Which of these 16 crystals of space group Cm has a band gap of 3.66 eV, within 0.10 eV? We find out by calculating one candidate after another with r2SCAN in the unnamed plane-wave code. The geometries come from an earlier relaxation with PBE, not from the method used for the values. For each candidate we already have the mean atomic mass:

```
candidate    mean atomic mass (u)
AlGaO3                       28.9
Sc3Al2InN6                   32.3
Ga6SbAs3P2                   68.9
ZrWAs2O2                     76.2
HfTa3Nb2N6                   82.6
Sc3GaInN5                    38.9
Si3Ge3Sn2C2                  56.4
GaAlP2                       39.7
Pd5Pt3Si8                    83.9
Lu2TaPO8                     57.5
MgZnO2                       30.4
Si7Ge8Sn                     56.0
In2Ni3Sb2                    92.7
MgCd3O4                      53.2
Fe2CoNi2                     57.6
Al5Cu3Rh2                    53.1
```

Earlier results on crystals of space group Cm link the two properties. Where the mean atomic mass is higher, the band gap is mostly smaller, and this guides which candidate to try.

1. Ga6SbAs3P2 first. Its band gap is 0.47 eV.
2. Below target. Next is AlGaO3, with a lower mean atomic mass of 28.9 u. Result: 3.63 eV.

That settles it. This crystal is the one looked for.